Out of 11 crystals of two elements, the goal is one with a transverse speed of sound of 3.22 km/s, within 0.04 km/s. Candidates are calculated one after another with GFN1-xTB in tblite. The mean atomic mass is already known for every candidate, as listed below.

| candidate | structure | mean atomic mass (u) |
|---|---|---|
| Nb4Se3 | R-3m | 87 |
| Ge4C | I-4m2 | 61 |
| Nb5S4 | I4/m | 66 |
| Si5Sn3 | C2/c | 62 |
| ZrSe2 | Pca2_1 | 83 |
| Ge3Sn | Cm | 84 |
| SiSn | C2/m | 73 |
| SiGe | Pm | 50 |
| GaAs | Pa-3 | 72 |
| SiSn | P-3m1 | 73 |
| Si3Sn | P3m1 | 51 |

Looking at earlier results for crystals of two elements, the ones with a higher mean atomic mass mostly show a lower transverse speed of sound, so the mean atomic mass serves as a guide in the choice.

I started with SiSn (P-3m1), which gives 1.84 km/s. The result is below the target, so I moved to a crystal with a lower mean atomic mass, namely Si3Sn (51 u). That gives 2.94 km/s. Too low. A lower mean atomic mass should help, so SiGe is next, with a mean atomic mass of 50 u, and it gives 3.25 km/s. So this crystal is the one, found after three runs.